Matching a chosen band gap within crystals of space group Pmn2_1

Aim: find among 10 crystals of space group Pmn2_1 one whose band gap is 1.391 eV, within 0.090 eV. Candidates are run one by one with G0W0@PBE in VASP 6.6.1. These runs used structures relaxed previously with PBE.

For guidance, the known mean atomic mass of each candidate:

```
candidate  mean atomic mass (u)
AuHO2                      57.5
InHO2                      37.0
Al3AsP2                    36.3
Ga2SeS                     62.6
InAlN2                     42.5
OsAsP                      98.7
GaInP2                     61.6
Ga2TeS                     74.8
GaAlN2                     31.2
ScAlN2                     25.0
```

Previous results suggest that, for crystals of space group Pmn2_1, the band gap is mostly smaller where the mean atomic mass is higher. Candidates are picked with this in mind. The calculation for OsAsP, the first candidate, gives 1.045 eV. The value falls short, so we pick Ga2TeS, with a lower mean atomic mass of 74.8 u. Result: 1.422 eV. This crystal meets the target of 1.391 eV, so no further candidates need checking.